# Finding the wanted volume per atom among crystals of space group Cm

Which of 14 crystals of space group Cm has a volume per atom of 28.190 Å³, to within 0.600 Å³? I answer it with PBEsol in the unnamed plane-wave code, one candidate after another.

The mean atomic mass is known for all candidates, as listed below.

```
candidate        mean atomic mass (u)
Al2Ga3InP6                      46.98
ZnHg3Te2S2                     123.31
Si2C                            22.73
Ta5CrSi3C3                      89.75
Al6SbAs4P                       51.19
GaAlP2                          39.66
GaInO3                          46.51
Al2Ga6In4Sb9As3                 93.84
ZnCd2TeSe2                      95.96
Mg5ZnO6                         23.57
In8Ag6BiSb                     118.53
ZrTiPb2O6                       64.95
PtTeSe                         133.88
VMoSiGe3                        65.48
```

For crystals of space group Cm, earlier results show the mean atomic mass and the volume per atom mostly rising together. I use this to pick the next candidate.

First comes Ta5CrSi3C3. Its volume per atom is 13.059 Å³.

Too low, so I move to a higher mean atomic mass. ZnHg3Te2S2 has 123.31 u and comes out at 27.904 Å³.

This lies within the tolerance, so the search ends with this crystal after two runs.